# Selecting one of the crystals of space group P-4m2 by its maximum atomic spin moment

Which of 9 crystals of space group P-4m2 has a maximum atomic spin moment of 3.529 μB, within 0.100 μB? We calculate the maximum atomic spin moment with PBE in GPAW 26.7.0, one candidate at a time.

Each candidate's mean nearest-neighbour distance has been calculated before. The values are listed below.

| candidate | mean nearest-neighbour distance (Å) |
|---|---|
| Zr2HfMoO8 | 2.10 |
| KCrCuN2 | 2.16 |
| ZnCuO2 | 1.99 |
| Li2CrCoP2 | 2.39 |
| MnFeNi4Pt2 | 2.60 |
| RbScCuN2 | 2.29 |
| Li2VSe2 | 2.56 |
| MnFeCo2Ni4 | 2.50 |
| Mn3NiN | 2.05 |

Earlier results for crystals of space group P-4m2 show that a larger mean nearest-neighbour distance mostly goes with a larger maximum atomic spin moment. This guides the choice.

1. We calculate Li2CrCoP2 first. It gives 1.617 μB.
2. Below the target. Next candidate: MnFeNi4Pt2, with a larger mean nearest-neighbour distance of 2.60 Å. Result: 3.461 μB.

So this is the crystal we were looking for.